Goal of this search: a minimum direct gap of 2.91 eV for SrS (rock salt), with a tolerance of 0.01 eV. The setting varied is pressure. Calculations use PBE in Quantum ESPRESSO. We may pick from 0, 2, 4, 6 and 8 GPa. No other setting can be run.

First try: 8 GPa. This gives 2.70 eV. At the end of the range, the first run gave a value that is too low. That leaves settings on one side only. Next is 6 GPa, which gives 2.77 eV. By a straight line through the last two points, the target lies at about 2.0 GPa. The run at 2 GPa, the nearest setting, gives 2.91 eV. That is close enough to 2.91 eV. The search stops after three runs.

For reference, every run is listed below in sequence.

| pressure (GPa) | minimum direct gap (eV) |
|---|---|
| 8 | 2.70 |
| 6 | 2.77 |
| 2 | 2.91 |